Target formation energy among crystals that contain zinc

Which of 16 crystals that contain zinc has a formation energy of -0.8010 eV/atom, within 0.1000 eV/atom? Formation energy is calculated for one candidate at a time with r2SCAN+rVV10 in the unnamed code.

The table lists the mean nearest-neighbour distance of every candidate, taken from earlier calculations.

```
candidate    structure  mean nearest-neighbour distance (Å)
ZnCdSn2O6           R3                               2.0547
ZnSiSb2            R3m                               2.5747
ScZnPd            Cmcm                               2.6711
ZnMoO4            P2/c                               1.8492
ZnGeSe2           P4mm                               2.5434
ScZnInO4           R3m                               2.0236
ZnCdPb2O4         I4mm                               2.1739
MgZnCd2S2O2       Amm2                               2.1136
ScZnNi            Cmcm                               2.5443
Zn2In2Se3S      P4/mmm                               2.7518
ZnBe3Te3S          R3m                               2.3067
ZnS               Cmcm                               2.4180
MgZn2Te3          P3m1                               2.6570
ZnSnSe2          P-6m2                               2.5439
ZnCuO2            P4mm                               1.9450
Mg3ZnO4         P4/mmm                               2.0961
```

Trend used for selection, valid for crystals that contain zinc: a larger mean nearest-neighbour distance usually goes with a higher formation energy, according to earlier results. The search starts with Zn2In2Se3S, which gives -0.5581 eV/atom. The result exceeds the target. The next choice, ScZnPd, has a smaller mean nearest-neighbour distance of 2.6711 Å and gives -0.7451 eV/atom. The result matches -0.8010 eV/atom, so this crystal is the one sought. The search ends after two runs.